# Search over strain along [001] under uniaxial stress for a target mean nearest-neighbour distance in TiO2 (rutile)

The aim here is to find the strain along [001] under uniaxial stress at which TiO2 (rutile) has a mean nearest-neighbour distance of 1.9333 Å, within 0.0010 Å. The mean nearest-neighbour distance was calculated with PBEsol in the unnamed plane-wave code. Runs could be performed only at -1.5, -0.75, 0, +0.75 and +1.5 %.

A first run at −0.75 % gives 1.9366 Å. Our value is too high. We know that stretching a crystal usually moves its atoms apart, so the next setting to try is −1.5 %, and it yields 1.9312 Å. The target of 1.9333 Å lies between the results for the neighbouring settings −1.5 % and −0.75 %, but neither result is within the tolerance. The closest is −1.5 %, with 1.9312 Å. A straight line between the two results reaches the target at about −1.21 %.